Selecting from crystals that contain scandium by formation energy

The question is which of 10 crystals that contain scandium reaches a formation energy of -0.92 eV/atom, with a tolerance of 0.07 eV/atom. Candidates are calculated individually with PBEsol in GPAW 26.7.0. The table lists the mean nearest-neighbour distance of each candidate, taken from earlier calculations.

```
candidate   structure  mean nearest-neighbour distance (Å)
LuScP2O8        I-4m2                               1.6632
LiScSeS         P-6m2                               2.5299
ScInN2       I4_1/amd                               2.2274
Sc2PtSnO6       P-6m2                               2.0596
ScRuBi2O6          R3                               2.0987
ScTaNb2Mn2       Imm2                               2.6335
Sc3In2N5         C2/m                               2.2306
Y3ScB8         P6/mmm                               2.1118
CaSc2Si2         P4mm                               2.6713
ScGa2Ru       Heusler                               2.6939
```

Earlier results for crystals that contain scandium show that those with a larger mean nearest-neighbour distance mostly have a higher formation energy. This guides the choice of the next candidate. ScTaNb2Mn2 is calculated first and gives -0.03 eV/atom. The result is too high, so the next candidate has a smaller mean nearest-neighbour distance: ScInN2, at 2.2274 Å. It gives -0.90 eV/atom. This is within the tolerance. The search ends after two runs with this crystal.